# Selecting one of the sulfur-doped crystals by its change in volume per atom

Target: a change in volume per atom of 2.42 % ± 0.20 %. Candidates: 11 sulfur-doped crystals. Method: r2SCAN+rVV10, the unnamed code, one candidate per run. Earlier calculations give the following values of distance to the site's neighbours for the candidates.

```
candidate  crystal structure                                                              defect  mean distance to neighbours (Å)
GeSb2Te4                 R3m                                           S-doped, cell of 28 atoms                            2.683
Ga7Sb3As4                 R3                                           S-doped, cell of 28 atoms                            2.481
CuBSe2                 I-42d                                           S-doped, cell of 32 atoms                            1.954
GeBi2Te4                R-3m                                           S-doped, cell of 28 atoms                            2.757
HfTi2N3                 P2/m                                           S-doped, cell of 24 atoms                            2.371
Sr3Ti2O7              I4/mmm                                           S-doped, cell of 48 atoms                            2.322
BaGeB2O6                 R-3                                           S-doped, cell of 40 atoms                            1.820
InSe                     R3m                                           S-doped, cell of 28 atoms                            2.537
BN                  wurtzite                                           S-doped, cell of 72 atoms                            1.785
LiCl                    Immm  S-doped, +1.5% biaxial strain in the (110) plane, cell of 54 atoms                            2.581
Ti2O               CdI2 type                                           S-doped, cell of 27 atoms                            2.267
```

Among sulfur-doped crystals, earlier calculations indicate that a larger distance to the site's neighbours usually goes with a smaller change in volume per atom, and the search is guided accordingly.

S-doped GeSb2Te4 is calculated first, giving a change in volume per atom of -1.25 %.

This is too low, so a crystal with a smaller distance to the site's neighbours is taken next: S-doped BaGeB2O6, with 1.820 Å. It gives 3.24 %.

Joining the two latest results by a straight line places the target near a distance to the site's neighbours of 1.978 Å. S-doped CuBSe2, with 1.954 Å, is the nearest remaining candidate and yields -1.12 %.

After three runs, the search was stopped. The selection rule, applied to the data collected, places the required distance to the site's neighbours between 1.820 Å and 1.954 Å. No untried candidate lies within these bounds. Nearest result: S-doped BaGeB2O6, with 3.24 %.